Target for this search: a maximum atomic spin moment of 1.173 μB for Ti4Al3CoCu8 (P4/mmm), within 0.009 μB, set by choosing the pressure. The runs are done with optB88-vdW in SIESTA 5.4.2. These results rest on structures relaxed earlier with r2SCAN. We can run the calculations at 0, 4, 8, 12 and 16 GPa, and at no other settings.

At 0 GPa, the first result is 1.265 μB. Starting from an end setting gave a result that is too high. The search therefore proceeds in the one direction left open, to 8 GPa, where the result is 1.176 μB. Here the result falls within the tolerance around the target 1.173 μB, and the search ends.